Target: volume per atom of SrCaCu2O4 (I4/mmm) equal to 12.677 Å³, within 0.020 Å³. The biaxial strain in the (001) plane needed is found from PW91 calculations in VASP 6.6.1. Runs are possible only at the following settings: -1, -0.5, 0, +0.5 and +1 %.

A first run at 0 % gives 12.879 Å³. The value so far is too high. Since stretching a crystal usually gives it more volume, the next setting was taken on the side this indicates: -0.5 %, which gave 12.778 Å³. By a straight line through the two latest results, the target lies at about -1.00 %. The run at -1 %, nearest to it, gives 12.679 Å³. This meets the target of 12.677 Å³ within the tolerance. No further runs were made.